The share of Ge replaced by Si required for a given maximum zone-centre vibration frequency of SrEuGe4 (I-4m2)

The maximum zone-centre vibration frequency of SrEuGe4 (I-4m2) depends on the share of Ge replaced by Si. The setting at which it reaches 236 cm⁻¹, within 8 cm⁻¹, is located here by calculations with PET-OMat-S in UPET 0.3.1. Only the settings 0, 25, 50 and 75 % are accessible to calculation.

At 50 %, the starting point, the result is 365 cm⁻¹.

As the result is too high and its dependence on the setting is not yet known, a second run is carried out at 0 %. The value obtained is 239 cm⁻¹.

It agrees with the target of 236 cm⁻¹ within the tolerance, which concludes the search.